Lattice parameter a of Ge3Sn2C3 (P3m1) versus pressure: search for a target value

The aim is to find the pressure at which the lattice parameter a of Ge3Sn2C3 (P3m1) reaches 2.957 Å, within 0.003 Å. Calculations with rev-vdW-DF2 in VASP 6.6.1 are used. Only the settings 0, 2, 4 and 6 GPa are accessible to the calculations.

At 6 GPa, the first run yields 2.948 Å.

The result so far is too low. The search continues on the side indicated by the fact that pressure usually shortens the lattice parameters, with 4 GPa giving 2.964 Å.

With the target of 2.957 Å falling between the results for the neighbouring settings 4 GPa and 6 GPa, and neither within tolerance, the search ends without a match. The best available setting is 4 GPa, giving 2.964 Å. The target would be reached at about 4.9 GPa on a straight line between the two.